**Crystals of space group Cmmm: finding a match for a target formation energy**

The question is which of 14 crystals of space group Cmmm reaches a formation energy of -2.19 eV/atom, give or take 0.10 eV/atom. Each candidate gets its own r2SCAN calculation in VASP.

Here is the mean nearest-neighbour distance of each candidate, from earlier calculations:

| candidate | mean nearest-neighbour distance (Å) |
|---|---|
| Tl6SiGeF14 | 2.14 |
| Ti3VO8 | 1.94 |
| HfTiS4 | 2.44 |
| SnSiO4 | 1.83 |
| ThVB4 | 2.03 |
| HfNb2Pb3O9 | 2.19 |
| Zr3HfC4 | 2.34 |
| ScTaN2O | 1.95 |
| LaTaO4 | 2.05 |
| LiTa2AgS6 | 2.49 |
| WMoSi4 | 2.59 |
| Fe6Co5Ni | 2.45 |
| InWO4 | 1.98 |
| Sr3Zr2HfO9 | 2.23 |

Looking at earlier results for crystals of space group Cmmm, we see that a larger mean nearest-neighbour distance usually comes with a higher formation energy. That tells us where to look.

1. We begin with Fe6Co5Ni and get a formation energy of -0.18 eV/atom.
2. The value being too high, the search turns to ThVB4, which has a smaller mean nearest-neighbour distance (2.03 Å). Its calculated value is -0.70 eV/atom.
3. Since the result is above the target, we pick SnSiO4 with its smaller mean nearest-neighbour distance of 1.83 Å. That gives -2.27 eV/atom.

So this is the crystal we were looking for.